The question is at which strain along [0001] under uniaxial stress the volume per atom of SiSn2Pb (R3m) comes to 32.521 Å³, within 0.040 Å³. It was answered by calculations with r2SCAN using VASP 6.6.1. No settings other than -2, -1, 0, +1 and +2 % can be used in the calculations.

A first run was made at 0 % and gave 32.712 Å³. The result up to this point was too high. This, together with the fact that stretching a crystal usually gives it more volume, led to −1 % being calculated next, and 32.518 Å³ was obtained.

The value agrees with the target of 32.521 Å³ within the tolerance, and the search was therefore stopped after two runs. Exactly 32.521 Å³ would be obtained at about −0.98 %, according to interpolation between the runs.